Which of the crystals of three elements has the wanted shear modulus

Goal: among 14 crystals of three elements, one with a shear modulus of 101.09 GPa, within 5.00 GPa. The shear modulus is calculated per candidate with PBEsol in VASP. Earlier calculations give the volume per atom for every candidate. These values are collected in the following table.

\begin{tabular}{lrr}
\hline
candidate & structure & volume per atom (Å³) \\
\hline
TiNbC2 & P-6m2 & 12.38 \\
ScAlO3 & cubic perovskite & 9.42 \\
AgSbTe2 & R-3m & 26.95 \\
Y2InN3 & Immm & 13.77 \\
HfVFe2 & Heusler & 13.11 \\
K2PtI4 & P4/mmm & 41.02 \\
Hg4Te3Se & P-4m2 & 33.19 \\
MgHg4S5 & I-4m2 & 24.87 \\
NaSnSb & P6\_3mc & 31.00 \\
Li4H3I & Pm-3m & 15.51 \\
Zr2BC & P4/mmm & 13.47 \\
InNiAu2 & I-4m2 & 16.08 \\
RhIrO4 & Cmmm & 10.44 \\
Cu3Ag3Sn2 & P-6m2 & 16.15 \\
\hline
\end{tabular}

The search is guided by earlier results for crystals of three elements: where the volume per atom is larger, the shear modulus is mostly lower.

The search begins with HfVFe2, which gives 58.94 GPa.

This is too low, so the next candidate has a smaller volume per atom: ScAlO3, with 9.42 Å³. It gives 139.14 GPa.

Drawing a straight line through the last two results gives a volume per atom of about 11.17 Å³ for the target. Next, then, is RhIrO4 (10.44 Å³), with 102.38 GPa.

This crystal is the one that was looked for, and the search ends.